Sought: the strain along [001] under uniaxial stress at which the mean nearest-neighbour distance of LaB6 (Pm-3m) reaches 1.8371 Å, within 0.0009 Å. This is answered by calculations with PBEsol+D3(BJ) in GPAW 26.7.0. Runs can be performed at the following settings only: -1.5, -0.75, 0, +0.75 and +1.5 %.

First, 0 % is tried, giving 1.8332 Å. So far the result is too low. It is known that stretching a crystal usually moves its atoms apart. The next setting was therefore +1.5 %, which gave 1.8412 Å. A straight line through the two latest results meets the target at about +0.73 %. The setting +0.75 % is taken as nearest and gives 1.8371 Å. With this, the target of 1.8371 Å is matched within the tolerance. The search ends here.